Among 10 crystals with the rutile structure that contain oxygen, we look for one with a bulk modulus of 226.0 GPa, to within 3.0 GPa. Each candidate is calculated in turn, with PBEsol in VASP. We start from known values. Earlier calculations give the following formation energies:

```
candidate	formation energy (eV/atom)
IrO2	-0.892
ZrO2	-3.494
VO2	-2.470
RhO2	-0.947
GeO2	-1.789
TiO2	-3.145
SiO2	-2.822
OsO2	-0.973
HfO2	-3.632
RuO2	-1.156
```

For crystals with the rutile structure that contain oxygen, earlier results suggest a simple rule: a higher formation energy mostly means a higher bulk modulus. We follow it here. The first candidate is ZrO2, and its bulk modulus comes out as 210.6 GPa. The value is too low. Going to a higher formation energy, the next candidate is TiO2 at -3.145 eV/atom, giving 227.3 GPa. Close enough to 226.0 GPa. This crystal is the one we were after.